Which of these 9 sheets that contain platinum has an ionisation energy of 5.70 eV, within 0.04 eV? We find out by running PBEsol in VASP 6.6.1 on one candidate at a time. Earlier calculations already give the mean nearest-neighbour distance of each candidate, so we list them here.

```
candidate,mean nearest-neighbour distance (Å)
HfPtSe4,2.55
PtS2,2.37
HfPtSnSe6,2.58
ZrPtSn2S8,2.45
Pt2SnS6,2.40
Pt2Se3S,2.44
TiPtSe2S2,2.44
Pt3Te2Se4,2.54
PtSn2Se4S2,2.52
```

If we look at earlier results for sheets that contain platinum, a larger mean nearest-neighbour distance mostly comes with a lower ionisation energy. We choose the next candidate with that in mind.

The first candidate is Pt2Se3S, which gives 5.83 eV.

The result is above the target, so we go for a larger mean nearest-neighbour distance. With ZrPtSn2S8, at 2.45 Å, we get 6.44 eV.

That goes against the rule of thumb: ZrPtSn2S8 takes us away from the target. Clearly mean nearest-neighbour distance isn't the whole story, so we continue. Since we're above the target, we try HfPtSe4, with its larger mean nearest-neighbour distance of 2.55 Å. It gives 5.07 eV.

A straight line through the last two results puts the target at a mean nearest-neighbour distance of about 2.50 Å. Of the crystals left, PtSn2Se4S2 comes nearest, at 2.52 Å, and gives 5.68 eV.

This crystal fits 5.70 eV, and the search ends here after four runs.